## Tuning the Fermi velocity of NbW3 (P4/mmm) by shear strain between [100] and [001]

I searched for the shear strain between [100] and [001] that gave NbW3 (P4/mmm) a Fermi velocity of 7.915 ×10⁵ m/s within 0.010 ×10⁵ m/s, calculating each setting with PBEsol in GPAW. The calculations could only be run at 0, +1.5, +3 and +4.5 %.

Starting at 0 %, I got 8.013 ×10⁵ m/s. The result from the first run, made at an end setting, was too high. Because no setting existed past that end, the search could only continue in one direction, and +1.5 % gave 7.991 ×10⁵ m/s.

Still not far enough, though the direction was right, so I continued to +4.5 %. That gave 7.887 ×10⁵ m/s. A linear estimate from the previous two points gave about +3.7 %. I ran the nearest available setting, +3 %, which gave 7.940 ×10⁵ m/s. I stopped once it was clear that no setting would work. +3 % and +4.5 % are neighbours, and their results enclosed 7.915 ×10⁵ m/s, but neither came within the tolerance. A straight line through the two results crosses the target at about +3.7 %. The closest actual result was 7.940 ×10⁵ m/s, for +3 %.